### Screening crystals of space group Cmc2_1 by effective electron mass

This search runs through 11 crystals of space group Cmc2_1, one calculation at a time, until one has an effective electron mass of 0.34 mₑ, within 0.05 mₑ. All calculations use PBEsol in VASP. The starting point is the band gap of each candidate, which earlier calculations have already supplied:

```
candidate	band gap (eV)
LaTaO4	3.32
TiSi2C3	0.91
Li2S3	1.41
In3AsP2	0.31
YTaO4	3.54
Si3N2O3	3.02
Ti2SN2	1.35
ScTaO4	3.39
BaCa2P2	0.71
LiSi2N3	5.00
Li2AgI3	3.00
```

Earlier results for crystals of space group Cmc2_1 show that those with a larger band gap mostly have a larger effective electron mass as well. This trend guides the choice among the candidates.

The first candidate is In3AsP2, whose effective electron mass comes out at 0.03 mₑ. The last result lies below the target, which calls for a larger band gap. The candidate TiSi2C3, at 0.91 eV, yields 0.53 mₑ. A straight line through the last two results puts the target at a band gap of about 0.68 eV. Of the candidates left, BaCa2P2 comes nearest (0.71 eV), and it gives 0.35 mₑ. BaCa2P2 meets the target with 0.35 mₑ, after three runs.